To find which of 9 crystals of space group R3m has a Young's modulus of 56 GPa within 5 GPa, I calculated the candidates one by one with MACE-MPA-0 in MACE 0.3.16. Each candidate's volume per atom was already available from earlier calculations. I list them here.

```
candidate     volume per atom (Å³)
Al2NiAg                       15.0
GePb5C4                       21.0
SnSb7                         32.3
Zr3Hf2Pb5O15                  15.1
Sn4Te3S5                      27.9
B12SbP                         9.8
Ca2Zn3O5                      14.6
SiSn2Pb7                      38.4
Ga4InSbP4                     23.7
```

I picked the next candidate using a trend seen in earlier results for crystals of space group R3m, where those with a larger volume per atom mostly have a lower Young's modulus. The first candidate is SnSb7, whose Young's modulus comes out as 27 GPa. Since the result falls short of the target, the next candidate has a smaller volume per atom. I took Sn4Te3S5 (27.9 Å³) and obtained 39 GPa. A linear estimate from the last two points gives a volume per atom of about 21.7 Å³, so I chose GePb5C4, whose volume per atom of 21.0 Å³ is the nearest among the remaining candidates. This gives 55 GPa. With this result, the crystal meets the target value 56 GPa, and no further candidates were needed.